## Finding the right elastic constant C44 among crystals of space group I4/mmm

We looked among 14 crystals of space group I4/mmm for one whose elastic constant C44 came to 73.44 GPa, within 5.00 GPa, calculating one candidate after another with PET-MAD-S 1.6 in UPET 0.3.1.

For each candidate, the mean nearest-neighbour distance was known from previous calculations. These values are collected in the following table.

| candidate | mean nearest-neighbour distance (Å) |
|---|---|
| Na4MgTe2Br2 | 2.834 |
| BaSrBi | 3.455 |
| InPb2 | 3.401 |
| Al | 2.824 |
| ThGeSe | 2.993 |
| Y2Sc3N5 | 2.260 |
| Li3AuBr4 | 2.714 |
| Al4CuW | 2.582 |
| Zr2Zn | 2.919 |
| Y2Sc2InN5 | 2.253 |
| Ti2AlCu | 2.759 |
| Ti6Ta | 2.830 |
| Rh2IrSn | 2.763 |
| In | 3.299 |

The choice of candidates drew on a pattern seen earlier in crystals of space group I4/mmm: where the mean nearest-neighbour distance was larger, the elastic constant C44 was mostly lower.

The search began with Rh2IrSn, which gave 109.19 GPa.

With the result too high, the next pick was ThGeSe, whose mean nearest-neighbour distance was larger at 2.993 Å. It gave 61.11 GPa.

The last two points, on a straight line, placed the target at a mean nearest-neighbour distance of about 2.934 Å. Among those left, Zr2Zn with 2.919 Å came closest. Its result was 72.53 GPa.

The match was close enough to 73.44 GPa, and the search among the crystals ended with this one.